Target: a volume per atom of 25.271 Å³, within 0.600 Å³, for one of 9 crystals of the NiAs type. Calculations are done one at a time with PBE+rVV10L in VASP.

Already available for all candidates is the mean atomic mass:

| candidate | mean atomic mass (u) |
|---|---|
| MoN | 55 |
| InSe | 97 |
| TaN | 97 |
| BiSe | 144 |
| AgAu | 152 |
| BN | 12 |
| ZrN | 53 |
| AuSn | 158 |
| SbSe | 100 |

Guide for the choice: in earlier results for crystals of the NiAs type, mean atomic mass and volume per atom mostly rise together.

Beginning with MoN gives 10.003 Å³. To bring the value up, BiSe is chosen (mean atomic mass 144 u, higher). Result: 27.580 Å³. Since the value is too high, a crystal with a lower mean atomic mass is chosen next. This is SbSe, with 100 u, and it gives 25.470 Å³. It meets the target of 25.271 Å³. This is the crystal sought.